This search looked for the share of Na replaced by Li at which NaNO2 (Imm2) had a mean nearest-neighbour distance of 1.57 Å, within 0.01 Å. All runs used PBEsol in VASP. The available settings were 0, 33.3, 66.7 and 100 %, and no runs were made at other values.

The search began with a run at 100 % and a result of 1.50 Å.

The opening run sat at one end of the range of settings, and its result was too low. That left settings on one side only, and the run at 33.3 % that followed gave 1.54 Å.

Since the last step had not gone far enough, the next run was at 0 %. The result was 1.57 Å.

That result was close enough to 1.57 Å, so the search stopped after three runs.